We looked for the strain along [001] under uniaxial stress at which the volume per atom of MgZn3O4 (Pm) comes to 12.416 Å³, allowing a tolerance of 0.006 Å³. Each run used PET-OMat-S in UPET. Bear in mind that we can only look at -1.5, -0.75, 0, +0.75 and +1.5 %, since those are the settings for which runs can be done here.

The search begins at 0 %, which gives 12.360 Å³. The value so far is too low. Since stretching a crystal usually gives it more volume, the next setting to try is +0.75 %, which gives 12.391 Å³. From the last two runs, a linear estimate places the target at about +1.35 %. At +1.5 %, the closest available setting, the result is 12.420 Å³. That is close enough to the target of 12.416 Å³, and the search ends.